**Finding the strain along [001] under uniaxial stress that gives Cs2PbO3 (Cmc2_1) the wanted minimum direct gap**

At which strain along [001] under uniaxial stress does the minimum direct gap of Cs2PbO3 (Cmc2_1) reach 1.39 eV, within 0.01 eV? To answer this, we ran PBE calculations in Quantum ESPRESSO 7.5. The available runs cover -1, 0, +1 and +2 %, and nothing in between or beyond.

At +1 %, the first result is 1.44 eV.

This is too high. A single run can't tell us which way to move, so the next run is at +2 %, giving 1.39 eV.

That result is within the tolerance, which ends the search.